This section concerns the pressure needed for the mean nearest-neighbour distance of K3LiO2 (Pn-3m) to reach 2.5730 Å, within a tolerance of 0.0100 Å. I ran PBEsol calculations in CP2K at successive settings. Calculations can be carried out only at the following settings: 0, 4, 8, 12 and 16 GPa.

The first run, at 0 GPa, gave 2.6474 Å.

The value obtained so far was too high. Since pressure usually brings the atoms closer together, I chose 4 GPa as the next setting, which gave 2.5676 Å.

The result agrees with the target within the tolerance, and the search was complete after two runs.

If I interpolate between the runs, I obtain about 3.73 GPa as the setting giving exactly 2.5730 Å.